Goal: among 11 crystals that contain potassium, one with a band gap of 9.64 eV, within 0.20 eV. Candidates run one by one with HSE06@PBE in GPAW 26.7.0. Before these runs, each structure was relaxed with PBEsol.

Each candidate with its known mean atomic mass:

| candidate | mean atomic mass (u) |
|---|---|
| K2NaCl3 (P-3m1) | 34.6 |
| KCdCl3 (cubic perovskite) | 51.6 |
| K2Sn2O3 (I2_13) | 51.9 |
| K2PdF4 (P4/mmm) | 37.2 |
| RbKMg2F6 (P4/mmm) | 28.7 |
| K2HfF6 (C2/c) | 41.2 |
| KAsF4 (Pmn2_1) | 31.7 |
| K2NaRhF6 (Fm-3m) | 31.8 |
| KNa2TlF6 (Fm-3m) | 40.3 |
| CsKAg4IBrCl4 (Pm) | 79.3 |
| KLiTa2O6 (Cmmm) | 50.4 |

The choice is guided by earlier results for crystals that contain potassium: where the mean atomic mass is higher, the band gap is mostly smaller. The first candidate, KLiTa2O6, gives 4.01 eV. That is too low, so the next candidate has a lower mean atomic mass: KAsF4, with 31.7 u. It gives 6.39 eV. The result is too low, so RbKMg2F6 follows, its mean atomic mass lower at 28.7 u. Result 9.55 eV. That meets the target. The search ends with this crystal after three runs.